To pin down the share of Sn replaced by Pb at which Si8GeSn3 (Cm) had a density of 4.282 g/cm³, within 0.080 g/cm³, a series of PBE runs was made in SIESTA 5.4.2. Only a fixed set of settings was available for the simulations: 0, 33.3, 66.7 and 100 %.

At 100 %, the starting point, the result was 4.936 g/cm³. An extreme setting opened the search and produced a value above the target. The next step therefore went the only way left, to 33.3 %, where the result was 4.116 g/cm³. The results at 33.3 % and 100 % fell on either side of the target, so the search moved to 66.7 %, which gave 4.536 g/cm³. In the end the target of 4.282 g/cm³ was bracketed but not met. The results for the neighbouring settings 33.3 % and 66.7 % both fell outside the tolerance, with 33.3 % nearer at 4.116 g/cm³. Joining them with a straight line gave an estimate of about 47 % for the point where the target would be reached.